**A crystal with the wanted surface energy among films that contain magnesium**

Which of 15 films that contain magnesium reaches a surface energy of 1.408 J/m², within 0.070 J/m²? We compute candidates one by one using PET-OMAD-S+D3(BJ) in UPET. The mean nearest-neighbour distances of the candidates come from earlier calculations and are listed below.

```json
[
  {"candidate": "La2MgTiO6(010)", "crystal structure": "P2_1/c", "film": "5.6 Å", "mean nearest-neighbour distance (Å)": 1.99},
  {"candidate": "MgS(001)", "crystal structure": "rock salt", "film": "5.2 Å", "mean nearest-neighbour distance (Å)": 2.51},
  {"candidate": "MgZnHgS3(11-20)", "crystal structure": "P3m1", "film": "7.9 Å", "mean nearest-neighbour distance (Å)": 2.35},
  {"candidate": "Sr2MgWO6(100)", "crystal structure": "I4/m", "film": "8.3 Å", "mean nearest-neighbour distance (Å)": 1.98},
  {"candidate": "MgZnO2(11-20)", "crystal structure": "R-3m", "film": "6.1 Å", "mean nearest-neighbour distance (Å)": 2.00},
  {"candidate": "Mg3P2(111)", "crystal structure": "Pn-3m", "film": "6.9 Å", "mean nearest-neighbour distance (Å)": 2.50},
  {"candidate": "MgZnCd2S4(010)", "crystal structure": "Cm", "film": "10.0 Å", "mean nearest-neighbour distance (Å)": 2.36},
  {"candidate": "MgTe(11-20)", "crystal structure": "wurtzite", "film": "13.8 Å", "mean nearest-neighbour distance (Å)": 2.73},
  {"candidate": "MgSnO3(0001)", "crystal structure": "R-3", "film": "18.8 Å", "mean nearest-neighbour distance (Å)": 2.01},
  {"candidate": "Mg5SeS4(11-20)", "crystal structure": "R3m", "film": "6.0 Å", "mean nearest-neighbour distance (Å)": 2.39},
  {"candidate": "MgZnSeS(11-20)", "crystal structure": "R3m", "film": "8.0 Å", "mean nearest-neighbour distance (Å)": 2.33},
  {"candidate": "Mg4CdS5(100)", "crystal structure": "I-4m2", "film": "4.0 Å", "mean nearest-neighbour distance (Å)": 2.37},
  {"candidate": "MgZn3O4(010)", "crystal structure": "Cm", "film": "4.9 Å", "mean nearest-neighbour distance (Å)": 1.89},
  {"candidate": "Mg3ZnO4(010)", "crystal structure": "C2/m", "film": "6.0 Å", "mean nearest-neighbour distance (Å)": 2.00},
  {"candidate": "Mg2CdSe3(010)", "crystal structure": "Cc", "film": "19.0 Å", "mean nearest-neighbour distance (Å)": 2.54}
]
```

The choice follows a trend from earlier results: in films that contain magnesium, the mean nearest-neighbour distance and surface energy mostly move in opposite directions, so a larger mean nearest-neighbour distance points to a lower surface energy. Mg2CdSe3(010) goes first, with a surface energy of 0.634 J/m². The result lies below the target. Next is MgZnSeS(11-20), whose mean nearest-neighbour distance is smaller (2.33 Å), and it yields 0.742 J/m². Since the value is too low, we try MgSnO3(0001), which has a smaller mean nearest-neighbour distance (2.01 Å). Result: 1.371 J/m². This crystal fits 1.408 J/m², so the search closes after three runs.